The goal is a volume per atom of 27.68 Å³ for In2Au3SnBi3 (P3m1), give or take 0.03 Å³. The question is what biaxial strain in the (0001) plane gets there. We use PBE calculations in VASP 6.6.1 to find out. Runs were possible at a fixed set of settings only. These were 0, +1, +2 and +3 %.

We start at 0 %. The result is 27.49 Å³. It is known that stretching a crystal usually gives it more volume. With the value too low, the search turns to +1 %. The result there is 27.66 Å³. The target is reached, and the search ends after two runs.